For Na2MoO4 (spinel), the biaxial strain in the (111) plane giving an in-plane stress of -0.661 GPa within 0.100 GPa is sought through PBE calculations in VASP 6.6.1. The accessible settings are limited to -1.5, -0.75, +0.75 and +1.5 %.

The first run, at +1.5 %, gives 1.311 GPa. Physical reasoning sets the next step: more stretching needs more tensile stress. As the value is too high, the search continues at -0.75 % and obtains -0.705 GPa. This lies within the tolerance of the target, so the search ends after two runs.